# Setting the density of states near the Fermi level of ZrCo2Si2 (I4/mmm) by adjusting the biaxial strain in the (001) plane

Question: for which biaxial strain in the (001) plane is the density of states near the Fermi level of ZrCo2Si2 (I4/mmm) equal to 0.423 states/eV per atom, within 0.006 states/eV per atom? I settle it with calculations at the r2SCAN level in VASP 6.6.1. I took the crystal structures from earlier relaxations with PBEsol. Runs are only possible at -2, -1, 0, +1 and +2 %.

The first run, at +2 %, gives 0.527 states/eV per atom.

Starting from the extreme setting gave a value that is too high, so I move inward to 0 %. The result is 0.425 states/eV per atom.

I am now within the tolerance of the target and stop after two runs.